## Searching crystals of four elements for a wanted formation energy

This search asks which of 12 crystals of four elements reaches a formation energy of -0.4568 eV/atom, within 0.0900 eV/atom. We use PBEsol in VASP 6.6.1 and calculate one candidate at a time. To guide the search, we can use the mean atomic mass of each candidate, which is already known and given in the table.

```
candidate           mean atomic mass (u)
Co3Sn2TeSe (R3m)                   88.68
Sc3Ti2N3O4 (Immm)                  28.05
CaMgMo2Se8 (I-4)                   74.00
Zr6AlGaCo (P-6)                    78.11
Rb2LiInCl6 (R-3m)                  50.54
V2AuBiO6 (Pmm2)                    60.38
Rb2AgSbO4 (P2_1/m)                 58.07
KCrCuN2 (P-4m2)                    36.53
TiV2WO8 (P2)                       38.47
Ga3In2Sb3As2 (Cm)                  95.39
ZnCdSi2As4 (I-4)                   66.71
AlInB2O6 (R-3)                     25.94
```

Earlier results for crystals of four elements show that those with a higher mean atomic mass mostly have a higher formation energy. We used this to guide our choice of candidates. First we calculate Sc3Ti2N3O4, which gives -2.3173 eV/atom. This is too low, so we next take a crystal with a higher mean atomic mass: CaMgMo2Se8, whose mean atomic mass is 74.00 u. It gives -0.4806 eV/atom. This is the crystal we were looking for, so the search ends here after two runs.